## Tuning the volume per atom of CoNi3Si8 (Cmmm) through the biaxial strain in the (001) plane

This part of the report searches for the biaxial strain in the (001) plane that gives CoNi3Si8 (Cmmm) a volume per atom of 12.71 Å³, within 0.01 Å³, based on calculations with PBEsol in VASP. Only the settings -0.5, 0, +0.5 and +1 % were available for the runs.

I started with a run at 0 %, which gives 12.79 Å³.

It is known that stretching a crystal usually gives it more volume. As the current value was too high, this pointed towards −0.5 %, and that run returned 12.71 Å³. That is within the tolerance, so this run concluded the search.